The task is to find, among 12 crystals that contain antimony, one whose minimum optical phonon frequency equals 36 cm⁻¹ within 1 cm⁻¹. Each candidate is calculated in turn with VASP at the r2SCAN level.

In the following table, the volume per atom known from earlier calculations is shown for each candidate.

| candidate | volume per atom (Å³) |
|---|---|
| AlIn3SbP3 (Amm2) | 26.52 |
| Al4SbAs2P (R3m) | 23.80 |
| Al3SbAsP (P3m1) | 24.11 |
| CsMgSb (P4/nmm) | 36.74 |
| InSbAsN (P3m1) | 22.61 |
| Ga2InSbAs2 (P3m1) | 26.78 |
| AlGaIn2Sb3As (Cm) | 30.37 |
| BiSbO4 (Cmmm) | 14.27 |
| AlInSbAs (P3m1) | 28.75 |
| RbCdSb (P4/nmm) | 34.57 |
| K2Mg2SbP (P4mm) | 28.37 |
| Ga2InSbP2 (P3m1) | 24.83 |

Earlier results for crystals that contain antimony show that a larger volume per atom mostly goes with a lower minimum optical phonon frequency. This is used to guide the choice of candidates.

For Ga2InSbP2, the first candidate, a minimum optical phonon frequency of 42 cm⁻¹ is calculated. Too high a value calls for a larger volume per atom, and Ga2InSbAs2, with 26.78 Å³, is calculated next, yielding 36 cm⁻¹. This crystal is accordingly taken as the one that was looked for, and no further crystals are examined.